# The pressure at which HfNb4N5 (Immm) reaches a chosen lattice parameter b

The target is a lattice parameter b of 4.3068 Å for HfNb4N5 (Immm), with a tolerance of 0.0030 Å, and the setting to be varied is the pressure. The calculations are done with PBEsol in Quantum ESPRESSO 7.5. Only the settings 0, 5, 10 and 15 GPa are available for the runs.

As a starting point, a run at 0 GPa yields 4.3617 Å.

Pressure usually shortens the lattice parameters, as is known from physics. With the current value too high, this fixes the side on which the next setting lies, and 10 GPa was therefore run. Its result was 4.3249 Å.

The last two runs define a straight line that crosses the target at about 14.9 GPa. Of the available settings, 15 GPa is closest, and it yields 4.3080 Å.

This result lies close enough to the target, so no further runs are needed.